Calculations with LMBJ in VASP are used to find at which share of Ga replaced by B the band gap of GaN (zinc blende) comes to 2.94 eV, within 0.10 eV. Prior to the calculations, HSE06 was used to relax the crystal structures. Runs could be performed at 0, 25, 50, 75 and 100 % and at no other settings.

Starting at 25 %, the value obtained is 3.57 eV. Too high as it stands, the result leaves the direction open, so the next run is placed at 75 %. It gives 4.97 eV. A straight line through the last two runs reaches the target at about 2 %. The nearest available setting is 0 %, which gives 2.96 eV. With 2.96 eV at 0 %, the search ends after three runs.